### The strain along [110] under uniaxial stress that gives InCuSe2 (I-42d) a chosen transverse strain

The task is to find a strain along [110] under uniaxial stress for InCuSe2 (I-42d). At that strain along [110] under uniaxial stress, the transverse strain should be 0.29 %, within 0.05 %. Calculations with PBEsol in Quantum ESPRESSO 7.5 answer this. The settings at which a calculation may be performed are restricted to -1.6, -0.8, +0.8 and +1.6 %.

At +1.6 %, the first run yields -0.53 %. So far the result was too low. It is known that a crystal that is stretched in one direction usually shrinks across it. That pointed to -0.8 % as the next setting. The run gave 0.26 %. The target is 0.29 %, and this is within the tolerance. We stop here.